**Determination of the strain along [001] under uniaxial stress at which Pt2SiGe (Pmc2_1) reaches a target density**

The question is at which strain along [001] under uniaxial stress the density of Pt2SiGe (Pmc2_1) equals 12.82 g/cm³, to within 0.01 g/cm³. It is answered by PET-MAD-S 1.6 calculations carried out in UPET 0.3.1. Runs are available only at the following settings: -1.2, 0, +1.2 and +2.4 %.

The initial calculation at 0 % yields 12.89 g/cm³.

The current result is too high. It is known that stretching a crystal usually lowers its density. Accordingly, +2.4 % is chosen next. Result: 12.82 g/cm³.

At +2.4 %, with 12.82 g/cm³, the condition is fulfilled, and the search ends after two runs.